The question is which of 11 crystals of space group Pm-3m that contain nitrogen has a density of states near the Fermi level of 0.23 states/eV per atom, within 0.02 states/eV per atom. I calculated the density of states near the Fermi level with PBEsol in GPAW 26.7.0, one candidate at a time. These are the mean nearest-neighbour distance values from earlier calculations, one per candidate:

```
candidate  mean nearest-neighbour distance (Å)
Ni4N                                    1.9912
Hf4C3N                                  2.2952
ZrHf3N4                                 2.2579
Ti3VN4                                  2.0912
Ti4C3N                                  2.1376
Al3RhN                                  2.1295
Cu3NF3                                  2.0770
ScHf3N4                                 2.2460
Zr4C3N                                  2.3176
Hf3TiN4                                 2.2251
ZrTi3N4                                 2.1571
```

The earlier results for crystals of space group Pm-3m that contain nitrogen point to a trend: a larger mean nearest-neighbour distance mostly goes along with a lower density of states near the Fermi level. That's what guides the choice here. First up: Al3RhN, with a density of states near the Fermi level of 0.28 states/eV per atom. That's above the target. Next is Ti4C3N, whose mean nearest-neighbour distance is larger at 2.1376 Å, and it gives 0.22 states/eV per atom. It's within the tolerance, so this is the one. Total: two runs.